I want to find which of 11 crystals that contain hydrogen has a band gap of 6.406 eV, within 0.200 eV. I calculate the band gap one candidate at a time with r2SCAN+D3(BJ) in GPAW. For each candidate the table gives the known mean atomic mass.

| candidate | structure | mean atomic mass (u) |
|---|---|---|
| Au5HBr4 | I4/mmm | 130.55 |
| CaH2O2 | P-3m1 | 14.82 |
| PHF2 | P2_12_12_1 | 17.49 |
| SnH9C3I | P2_1/m | 20.77 |
| HCl | Cmc2_1 | 18.23 |
| HBr | Cmc2_1 | 40.46 |
| TeH3CCl3 | P2_1/c | 31.12 |
| H2O | I4_1/amd | 6.00 |
| PbH9C3I | P2_1/m | 27.09 |
| LiHF2 | R-3m | 11.49 |
| K2CdH2Br2 | P4/mmm | 50.35 |

Among crystals that contain hydrogen, a higher mean atomic mass has mostly gone with a smaller band gap in earlier results, so I let that guide which candidate to try.

Starting with HBr, I obtain a band gap of 5.252 eV. To bring the value up I go to a lower mean atomic mass: PbH9C3I at 27.09 u gives 3.578 eV. With PbH9C3I the value went the wrong way, contrary to the rule of thumb. The mean atomic mass alone does not decide it, and I go on. To bring the value up I go to a lower mean atomic mass: H2O at 6.00 u gives 6.351 eV. I stopped here, since this crystal fits the target of 6.406 eV.